**Matching a required maximum zone-centre phonon frequency without LO shift within crystals of four elements**

The task is to find, among 14 crystals of four elements, one whose maximum zone-centre phonon frequency without LO shift equals 510.9 cm⁻¹ within 20.0 cm⁻¹. Each candidate is calculated in turn with UPET at the PET-OMat-S level. In the following table, the volume per atom known from earlier calculations is shown for each candidate.

```json
[
  {"candidate": "KNaCoF4", "structure": "I4mm", "volume per atom (Å³)": 15.0},
  {"candidate": "Ti2RuC2N", "structure": "P-3m1", "volume per atom (Å³)": 9.9},
  {"candidate": "Fe3CoNi5Pt3", "structure": "Pmmm", "volume per atom (Å³)": 12.1},
  {"candidate": "HfTaCrN3", "structure": "P3m1", "volume per atom (Å³)": 10.3},
  {"candidate": "Al2Ga3P4N", "structure": "R3m", "volume per atom (Å³)": 19.0},
  {"candidate": "HfTiMoN3", "structure": "P3m1", "volume per atom (Å³)": 10.5},
  {"candidate": "ZrTi3MoN5", "structure": "R3m", "volume per atom (Å³)": 10.2},
  {"candidate": "Mg2ZnTeSe2", "structure": "P-3m1", "volume per atom (Å³)": 22.3},
  {"candidate": "Hf2VMn4W", "structure": "R-3m", "volume per atom (Å³)": 14.1},
  {"candidate": "MgZrTlAg", "structure": "F-43m", "volume per atom (Å³)": 21.2},
  {"candidate": "TiAlWC", "structure": "P6_3mc", "volume per atom (Å³)": 13.5},
  {"candidate": "Al3AgPtRh", "structure": "P4mm", "volume per atom (Å³)": 15.0},
  {"candidate": "Ga4SbAs2P", "structure": "R3m", "volume per atom (Å³)": 24.6},
  {"candidate": "Li2LuInI6", "structure": "Fm-3m", "volume per atom (Å³)": 49.0}
]
```

In earlier results for crystals of four elements, the volume per atom and the maximum zone-centre phonon frequency without LO shift mostly change in opposite directions: a larger volume per atom is accompanied by a lower maximum zone-centre phonon frequency without LO shift. The choice of candidates follows this trend.

Starting with Fe3CoNi5Pt3, the result is 272.4 cm⁻¹.

Too low a value calls for a smaller volume per atom, and Ti2RuC2N, with 9.9 Å³, is calculated next, yielding 670.4 cm⁻¹.

Since the result is too high, a larger volume per atom is required. The candidate HfTaCrN3 (10.3 Å³) gives 541.3 cm⁻¹.

As the value lies above the target, HfTiMoN3 is selected, having a larger volume per atom of 10.5 Å³. It gives 522.0 cm⁻¹.

This crystal is accordingly taken as the one that was looked for, and no further crystals are examined.